Among 15 crystals of space group P-1, which one reaches a density of 6.79 g/cm³ within 0.40 g/cm³? The density is calculated for a single candidate at a time, using PBEsol in VASP 6.6.1.

The mean atomic mass of each candidate is already known and is listed below.

```
candidate	mean atomic mass (u)
Ge	72.63
MgO	20.15
Zn15Ni4	63.97
BaTeH6	33.87
TiBr3	71.89
SrSiH6	15.22
BH8C2N	4.74
Pt	195.08
BeH2	3.68
YAl3N4	28.23
TiTe2	101.02
Ag	107.87
MgH2	8.77
MgCu2Br4	67.29
Tl	204.38
```

For crystals of space group P-1, earlier results suggest that the density is mostly higher where the mean atomic mass is higher. We let this guide the search.

We start with MgCu2Br4, which gives 4.43 g/cm³.

The result is below the target, so we pick a crystal with a higher mean atomic mass. TiTe2, at 101.02 u, gives 6.61 g/cm³.

This is the crystal we were looking for, and the search ends here.